## Selecting a crystal by minimum direct gap among crystals of space group P3m1 that contain germanium

Which of 15 crystals of space group P3m1 that contain germanium has a minimum direct gap of 1.618 eV, within 0.090 eV? The minimum direct gap is calculated with r2SCAN in VASP 6.6.1, one candidate at a time. The crystal structures had been relaxed with PBE before these calculations.

The table lists the mean atomic mass of each candidate, which is already known.

```
candidate   mean atomic mass (u)
ZrHfGeO6                      49
SiGe7                         67
Si5Ge                         36
ZrTiGeO6                      34
Si2Ge                         43
MgGeO2                        32
Si3GeO8                       24
Ge2SnTeSe2                    92
Zn2GeO3                       42
Si3Ge5                        56
Ge2SnTe2Se                   100
MgZn2GeO4                     36
HfSiGe2                       88
Si5Ge7                        54
SiGe5                         65
```

Among crystals of space group P3m1 that contain germanium, a higher mean atomic mass has mostly gone with a smaller minimum direct gap in earlier results. The search uses this as a guide.

The first candidate is Ge2SnTeSe2, with a minimum direct gap of 0.539 eV. Since the result is too low, SiGe7 is chosen for its lower mean atomic mass (67 u). It gives 0.208 eV. The result for SiGe7 moved away from the target, against the rule of thumb, so mean atomic mass is not all that counts. The search goes on. Zn2GeO3 follows, as its mean atomic mass of 42 u is lower and the last result was too low. The result is 1.303 eV. Too low. Next comes Si5Ge, whose mean atomic mass is lower at 36 u, and it gives 1.677 eV. That value lies within the tolerance, and the search among crystals ends here after four runs.